Among 12 crystals of space group R-3m, a crystal is sought whose maximum zone-centre phonon frequency without LO shift is 167.2 cm⁻¹ ± 30.0 cm⁻¹. Candidates are calculated one by one with PET-OMAD-S in UPET 0.3.1. For each candidate, the mean nearest-neighbour distance is available from earlier calculations. The values are these:

| candidate | mean nearest-neighbour distance (Å) |
|---|---|
| SiC | 1.74 |
| K5Br2Cl3 | 3.16 |
| LiBiTe2 | 3.02 |
| InAlN2 | 2.13 |
| CuSbS2 | 2.57 |
| Zr5SiN8 | 2.04 |
| Y2ScInN4 | 2.34 |
| ZrHfN2 | 2.25 |
| AgHF2 | 1.47 |
| TaNb4N5 | 2.18 |
| Cd4TeS3 | 2.74 |
| KTlO2 | 2.42 |

Rule from earlier results, limited to crystals of space group R-3m: a larger mean nearest-neighbour distance mostly goes with a lower maximum zone-centre phonon frequency without LO shift. This rule guides the choice.

1. CuSbS2 is calculated first. Its maximum zone-centre phonon frequency without LO shift is 266.8 cm⁻¹.
2. The result exceeds the target. The next candidate has a larger mean nearest-neighbour distance: Cd4TeS3 (2.74 Å), giving 249.0 cm⁻¹.
3. Since the value lies above the target, LiBiTe2 is chosen for its larger mean nearest-neighbour distance of 3.02 Å. It yields 212.0 cm⁻¹.
4. Too high. Next: K5Br2Cl3, with a larger mean nearest-neighbour distance (3.16 Å). Result: 183.9 cm⁻¹.

The tolerance is met, and this crystal is the one looked for. The search took four runs.